Matching a wanted Drude plasma energy within crystals that contain palladium

This section looks for a Drude plasma energy of 6.641 eV, within 0.100 eV, among 14 crystals that contain palladium. We compute the Drude plasma energy of each candidate separately, with r2SCAN in the unnamed code. For each candidate, the volume per atom is known from earlier work. The table collects these results.

```
candidate   structure  volume per atom (Å³)
TiPd2            Immm                  15.2
PdPt             R-3m                  15.1
TaPd2            Immm                  15.5
TiPd2Sn       Heusler                  16.5
ScPd2Sn       Heusler                  17.5
InPd5           P-62m                  15.6
TaPd           P4/nmm                  16.4
Pd3Pt      Cu3Au type                  15.0
PdSn2        fluorite                  22.7
LuPd2Sn       Heusler                  18.5
AuPd           P4/mmm                  16.3
CuPd             R-3m                  13.4
AlCuPd2        I4/mmm                  13.6
Pd2Mo            Immm                  14.8
```

Earlier work on crystals that contain palladium shows a trend. A larger volume per atom mostly comes with a lower Drude plasma energy. The next candidate is chosen with this in mind.

1. The first candidate is TaPd2. Its Drude plasma energy comes out at 5.485 eV.
2. The result is too low. We turn to a smaller volume per atom and choose CuPd (13.4 Å³). It yields 6.717 eV.

CuPd gives 6.717 eV, which meets the target of 6.641 eV.